Share of As replaced by Sb as a control parameter for the formation energy of Ta5As4 (I4/m)

Calculations at the PBEsol level with VASP 6.6.1 were used to find the share of As replaced by Sb for which the formation energy of Ta5As4 (I4/m) equals -0.3838 eV/atom to within 0.0200 eV/atom. The available settings are restricted to 0, 25, 50, 75 and 100 %.

A value of -0.2866 eV/atom resulted from the initial run at 75 %. A second run at 100 % was made to determine the direction, since the first value was too high. It yielded -0.2015 eV/atom. From a straight line through the two most recent points, the target is expected at about 46 %. The run at 50 %, the nearest available setting, yielded -0.3961 eV/atom. This is within the tolerance, and the search was therefore ended.